Objective: a mean nearest-neighbour distance of 1.413 Å ± 0.002 Å for BN (P6_3/mmc), reached by adjusting the strain along [1-100] under uniaxial stress. Method: rev-vdW-DF2, run in VASP. Calculations are restricted to the settings -3.6, -2.4, -1.2 and 0 %.

The first run, at 0 %, gives 1.449 Å. Status: the value is too high. It is known that stretching a crystal usually moves its atoms apart. Setting -2.4 % lies on the side this indicates, and its result is 1.424 Å.

Fitting a straight line to the last two results puts the target near -3.5 %. A run at -3.6 %, the nearest available setting, yields 1.413 Å. That meets the target of 1.413 Å within the set tolerance, so no further runs are needed.